# Crystals that contain yttrium: picking a crystal by its transverse speed of sound

Among 12 crystals that contain yttrium, you look for a transverse speed of sound of 2.40 km/s, with a tolerance of 0.10 km/s. The calculations run one by one in UPET with PET-OMAD-S. For each candidate you already know the mean atomic mass, as listed here.

| candidate | mean atomic mass (u) |
|---|---|
| Y2GaN3 (Cm) | 48.26 |
| Y2BiAs (P4/mmm) | 115.43 |
| Y3InAg2 (P-3m1) | 99.55 |
| CsYS2 (R-3m) | 71.48 |
| YRu2Si2 (I4/mmm) | 69.44 |
| YInAg2 (Heusler) | 104.87 |
| Y3PbS4 (Pm-3m) | 75.27 |
| YSc4InN6 (Cm) | 38.97 |
| LaY3S4 (Pm-3m) | 66.73 |
| Y2ScAlN4 (R-3m) | 38.22 |
| Y2Sc4AlGaN8 (Cmmm) | 35.40 |
| YScInN3 (P3m1) | 48.45 |

The choice follows a trend from earlier results for crystals that contain yttrium. Where the mean atomic mass is higher, the transverse speed of sound is mostly lower.

Y3PbS4 comes first, with a transverse speed of sound of 2.25 km/s. The result lies below the target. You move to a lower mean atomic mass and pick CsYS2 (71.48 u), which yields 2.49 km/s. That matches the target of 2.40 km/s, and the search ends after two runs.